**Finding the shear strain between [110] and [001] that gives BeSe (zinc blende) a target band gap**

The task is to find the shear strain between [110] and [001] at which BeSe (zinc blende) has a band gap of 2.676 eV, to within 0.010 eV. The calculations use PBE in Quantum ESPRESSO 7.5. Our choice is restricted to 0, +1.5, +3 and +4.5 %, because these are the only settings at which a run can be done.

The starting run at +1.5 % comes out at 2.611 eV.

The value is below the target, but one run does not show the direction. So we try +3 %, which gives 2.543 eV.

A linear estimate from the last two runs puts the target near +0.1 %. We run at 0 %, the closest available setting, and get 2.670 eV.

With this, we are within the tolerance of the target, and no further runs are needed.

All the runs above appear in the table below, in the order in which they were performed.

| strain (%) | band gap (eV) |
|---|---|
| 1.5 | 2.611 |
| 3 | 2.543 |
| 0 | 2.670 |